The target is a volume per atom of 10.78 Å³ for GaAl3N4 (Pm), with a tolerance of 0.01 Å³. The strain along [100] under uniaxial stress is varied, and each setting is calculated with PBE in VASP. Only the values -3, -2, -1 and 0 % can be sampled in the calculations.

A first run at -3 % yields 10.72 Å³. The value so far is too low. We know that stretching a crystal usually gives it more volume. The next run therefore used -2 %. It gave 10.78 Å³. The value is within the tolerance. No further runs are needed. The search took two runs.